Target: refractive index of 2.05, within 0.04, among 8 crystals of two elements. Method r2SCAN+D4, program unnamed, one candidate per run.

The table below lists the minimum direct gap for each candidate, as obtained in earlier calculations.

```
candidate          minimum direct gap (eV)
In2Te5 (I4/m)                        1.315
ZnS (zinc blende)                    2.754
CsCl (rock salt)                     5.545
MgSe (P6_3mc)                        3.382
GaS (Pnnm)                           2.516
AcI3 (P6_3/m)                        3.312
CaCl2 (Pnnm)                         6.072
BN (wurtzite)                        9.025
```

In earlier results for crystals of two elements, the refractive index is mostly lower where the minimum direct gap is larger. This was taken as a guide for the search among crystals of two elements.

The first candidate is CsCl. Its refractive index comes out as 1.53. The value falls short of the target. A smaller minimum direct gap is chosen, that of MgSe (3.382 eV), giving 2.06. This matches the target within the tolerance, and the search ends with this crystal.